### Screening crystals that contain iron by mean nearest-neighbour distance

The question is which of these 12 crystals that contain iron has a mean nearest-neighbour distance of 2.60 Å, within 0.01 Å. The mean nearest-neighbour distance is calculated with EAM in LAMMPS, one candidate at a time.

The mean atomic mass is already known for every candidate and is listed below.

```
candidate  structure  mean atomic mass (u)
ZrAlFe4        F-43m                 56.93
Fe3Co3Ni2       Pmmm                 57.72
Fe7Co           C2/m                 56.23
FeCoNi          Pmm2                 57.82
Fe2PdPt         C2/m                103.30
FeCo            Amm2                 57.39
FeCo4Pd           Cm                 66.33
FePt3           Cmmm                160.27
Fe4Co3Ni        Cmmm                 57.36
AlFe2Co3      P4/mmm                 52.58
Fe3Co2Pd       P-3m1                 65.30
Fe3Co7          Amm2                 58.01
```

For crystals that contain iron, earlier results link a higher mean atomic mass to a larger mean nearest-neighbour distance in most cases. This is used to pick the next candidate.

For Fe3Co3Ni2, the first candidate, the result is 2.51 Å. Since the value falls short, a candidate with a higher mean atomic mass comes next. That is Fe2PdPt (103.30 u), which gives 2.61 Å. That result is within the tolerance of the target, so this is the crystal the search was after.